# GaIn5Se5S (P3m1): the strain along [1-100] under uniaxial stress needed for a target minimum direct gap

Calculations with r2SCAN+D3(BJ) in GPAW determine at which strain along [1-100] under uniaxial stress the minimum direct gap of GaIn5Se5S (P3m1) reaches 0.41 eV, to within 0.02 eV. Structures come from a prior relaxation with PBE+D3(BJ). No setting other than -1.5, 0, +1.5 and +3 % can be run.

Run one, at 0 %: 0.65 eV. Above the target, and with one run the way to go is unclear. The run at +1.5 % gives 0.54 eV. By a linear estimate the target lies at about +3.3 %. The run at +3 %, the nearest setting, gives 0.42 eV. That result meets the target of 0.41 eV within the tolerance. The search stops after three runs.